## Search over pressure for a target volume per atom in SiCO4 (C222_1)

Sought here is the pressure that gives SiCO4 (C222_1) a volume per atom of 9.78 Å³ within 0.09 Å³. The values come from PBE in GPAW. Sampling is restricted to 0, 5, 10 and 15 GPa, with nothing in between.

At 10 GPa, the first run gives 9.22 Å³. It is known that pressure lowers the volume per atom. With the current value too low, that points to 0 GPa, and the run there gives 10.57 Å³. Following a straight line through the last two runs leads to about 5.9 GPa. At 5 GPa, nearest to that, the result is 9.78 Å³. This falls within the tolerance, so the search for 9.78 Å³ ends with three runs.

All runs described above are listed below in the order in which they were made.

| pressure (GPa) | volume per atom (Å³) |
|---|---|
| 10 | 9.22 |
| 0 | 10.57 |
| 5 | 9.78 |